### Screening crystals of space group Ama2 by longitudinal speed of sound

Here the question is which of 11 crystals of space group Ama2 has a longitudinal speed of sound of 3.2 km/s, within 0.2 km/s. To answer it, I calculate the longitudinal speed of sound with MACE-MPA-0 in MACE 0.3.16, one crystal at a time. The table shows the volume per atom of the candidates, taken from earlier calculations.

\begin{tabular}{lr}
\hline
candidate & volume per atom (Å³) \\
\hline
Ni2CuSn & 13.357 \\
ZnCu2GeTe4 & 28.337 \\
VMnBe & 10.744 \\
TaNb2Sb & 18.690 \\
Lu2ScTaO7 & 12.454 \\
SnPb2Se4 & 31.060 \\
Zn2GaAgS4 & 21.313 \\
Cr2MoSi & 12.598 \\
CdCu2GeTe4 & 30.132 \\
ZnCdSn2Sb4 & 34.158 \\
In2CdTe2Se2 & 34.095 \\
\hline
\end{tabular}

Earlier results for crystals of space group Ama2 show that those with a larger volume per atom mostly have a lower longitudinal speed of sound. I use this to guide my choice.

1. My first calculation is for VMnBe, and it gives 6.9 km/s.
2. Since the value is too high, I choose a crystal with a larger volume per atom, namely SnPb2Se4 at 31.060 Å³. Its result is 2.4 km/s.
3. A straight line through the last two results puts the target at a volume per atom of about 27.448 Å³. Of the crystals left, ZnCu2GeTe4 comes nearest, with 28.337 Å³, and it gives 3.5 km/s.
4. From the last two results, a straight line suggests a volume per atom near 29.080 Å³. I take CdCu2GeTe4, the nearest of those left at 30.132 Å³, and obtain 3.1 km/s.

This is the crystal I was looking for, so the search ends here.